The task is to find the biaxial strain in the (001) plane for which the volume per atom of Sr2HfTiO6 (Amm2) equals 12.8 Å³, allowing 0.1 Å³. Runs are done with r2SCAN in VASP. We are restricted to -1.5, 0, +1.5 and +3 %. Any other setting cannot be run.

At 0 % the result is 13.1 Å³. -1.5 % next, because the value is too high and stretching a crystal usually gives it more volume. Result: 12.8 Å³. Inside the tolerance, so search finished. Total: two runs.